The target is a Debye temperature of 411 K, within 20 K, among 13 crystals of four elements. We evaluate the candidates singly with PBEsol in the unnamed plane-wave code.

We start from the mean atomic mass, which the table gives for each candidate.

| candidate | structure | mean atomic mass (u) |
|---|---|---|
| HfPdRuSi2 | I-4m2 | 88 |
| SrNb2PbO6 | Fm-3m | 58 |
| LaYAl2O6 | P-3m1 | 38 |
| MnGaInTe4 | I-4 | 107 |
| AlInBSb3 | Cm | 86 |
| Ba2TiPbO6 | Fm-3m | 63 |
| SrMnSO6 | P312 | 30 |
| Nb4AlSiN2 | P-6m2 | 57 |
| BeAl2SiP4 | I-42m | 27 |
| AlGa2Ag3Se6 | C2 | 80 |
| HfTaNb2N4 | P4mm | 75 |
| CdAg2SnTe4 | I-42m | 120 |
| Mn3Fe6SiGe2 | Immm | 56 |

Earlier work on crystals of four elements shows the Debye temperature mostly falling as the mean atomic mass rises, so candidates with a higher mean atomic mass are expected to have a lower Debye temperature.

Mn3Fe6SiGe2 comes first and gives 443 K.

Too high. The next candidate, Ba2TiPbO6, has a higher mean atomic mass (63 u) and yields 465 K.

Contrary to the rule of thumb, Ba2TiPbO6 takes the value further from the target. The mean atomic mass alone does not decide the outcome, and we continue. Since the value lies above the target, we choose a higher mean atomic mass and calculate HfTaNb2N4 (75 u), which gives 525 K.

Against expectation from the mean atomic mass, the value for HfTaNb2N4 lies further from the target. We carry on with the search. Since the value lies above the target, we choose a higher mean atomic mass and calculate HfPdRuSi2 (88 u), which gives 407 K.

It is the crystal the search is after, so no further candidate is checked.